One at a time, 16 crystals with the cubic perovskite structure are calculated with PET-OMAD-S in UPET 0.3.1 until one gives a maximum zone-centre phonon frequency without LO shift of 378 cm⁻¹ within 20 cm⁻¹.

Earlier calculations give the mean nearest-neighbour distance of each candidate, as listed below.

\begin{tabular}{lr}
\hline
candidate & mean nearest-neighbour distance (Å) \\
\hline
SrNbO3 & 2.177 \\
RbBiO3 & 2.302 \\
PbGeO3 & 2.080 \\
TlPbBr3 & 3.145 \\
PbZrO3 & 2.241 \\
SiPbO3 & 2.007 \\
KMgF3 & 2.161 \\
BaSnO3 & 2.234 \\
SrTaO3 & 2.175 \\
CsPbF3 & 2.607 \\
CaMoO3 & 2.120 \\
CsCdF3 & 2.417 \\
BaZrO3 & 2.265 \\
SrWO3 & 2.150 \\
BaWO3 & 2.181 \\
SrTiO3 & 2.106 \\
\hline
\end{tabular}

Among crystals with the cubic perovskite structure, a larger mean nearest-neighbour distance has mostly gone with a lower maximum zone-centre phonon frequency without LO shift in earlier results. The choice of candidates follows this trend.

The calculation for SiPbO3 comes first and returns 538 cm⁻¹. A larger mean nearest-neighbour distance is needed, and BaZrO3 (2.265 Å) is calculated next, returning 484 cm⁻¹. Since the value is too high, CsCdF3 is tried next, having a larger mean nearest-neighbour distance of 2.417 Å. It yields 376 cm⁻¹. Matching the target of 378 cm⁻¹, this crystal is the one sought, found after three runs.